Goal: among 10 crystals that contain hafnium, find one with a density of 8.60 g/cm³ (tolerance 0.20 g/cm³). Each candidate is calculated separately in the unnamed plane-wave code at the PBE level. Already available for all candidates is the mean atomic mass:

```
candidate	structure	mean atomic mass (u)
Hf5S3	Pm-3m	124
ZrHf2C3	P-6m2	81
HfSi2	fluorite	78
HfAl3N4	I4/mmm	39
CeHf3O8	Cmmm	67
Hf3C4	Cmmm	83
Hf2TaN3	P6/mmm	97
ScHf4N	P4/mmm	129
KHfO2	Pmmm	62
HfAg2Sn2	I4/mmm	126
```

For crystals that contain hafnium, earlier results link a higher mean atomic mass with a higher density in most cases. Candidates are picked with this in mind.

Beginning with Hf2TaN3 gives 12.37 g/cm³.

Since the value is too high, a crystal with a lower mean atomic mass is chosen next. This is KHfO2, with 62 u, and it gives 6.07 g/cm³.

Linear estimate: target at a mean atomic mass near 76 u. Of the remaining candidates, HfSi2 at 78 u comes closest. Result: 6.35 g/cm³.

To bring the value up, Hf3C4 is chosen (mean atomic mass 83 u, higher). Result: 9.69 g/cm³.

The result is above target. Next comes ZrHf2C3, whose mean atomic mass is lower at 81 u, and it gives 8.57 g/cm³.

This is the crystal that was looked for, so the search stops here.